Finding a crystal with a given formation energy among crystals that contain silicon

Among 12 crystals that contain silicon, we looked for a crystal whose formation energy came to -3.2842 eV/atom, to within 0.1000 eV/atom, running r2SCAN in VASP for one candidate at a time.

From earlier calculations we already had the mean nearest-neighbour distance of each candidate, listed below.

```
candidate    structure  mean nearest-neighbour distance (Å)
Si3Bi5           Pm-3m                                3.030
LaZn3Si2        P6/mmm                                2.678
HfTi5Si4          P4/m                                2.527
TaVSi4            C2/m                                2.575
Ti3Co3Si2Sn      P-62m                                2.390
ZrSiO4          P2_1/c                                1.822
ZrSiO4           F-43m                                1.676
Si3Ge5SnPb          Cm                                2.455
ZrTi2WSi8         Amm2                                2.509
Hf3Si3As8           C2                                2.448
Hf2TiNiSi4          Pm                                2.431
SiGeO4          P2_1/c                                1.783
```

Earlier work on crystals that contain silicon had shown that a larger mean nearest-neighbour distance mostly meant a higher formation energy, so we chose accordingly.

1. First up was TaVSi4. Its formation energy was -0.3531 eV/atom.
2. That was too high, so the next crystal had a smaller mean nearest-neighbour distance. It was ZrSiO4 (F-43m), with 1.676 Å, and it gave -3.2455 eV/atom.

So this was the crystal we had been looking for.